Calculations with LDA in Elk are used, one candidate at a time, to find which of 8 crystals of two elements reaches a band gap of 3.3 eV, allowing 0.1 eV. Atomic positions and cells were taken from a prior relaxation with r2SCAN+D3(BJ). For each candidate, the table gives the mean atomic mass, which is known in advance.

\begin{tabular}{lr}
\hline
candidate & mean atomic mass (u) \\
\hline
CuTe (Pmmn) & 96 \\
CdSe (wurtzite) & 96 \\
SnS2 (R-3m) & 61 \\
BeSe (P-3m1) & 44 \\
ZnTe (R-3m) & 96 \\
YCl (R-3m) & 62 \\
BeTe (P-3m1) & 68 \\
BeS (P-3m1) & 21 \\
\hline
\end{tabular}

Earlier results for crystals of two elements show that those with a higher mean atomic mass mostly have a smaller band gap, and this guides the choice of candidates.

The first candidate is BeSe, with a calculated band gap of 2.8 eV. The value is too low, which points to a lower mean atomic mass. The next choice, BeS at 21 u, yields 3.3 eV. This result lies within the tolerance, and the crystal is the one sought.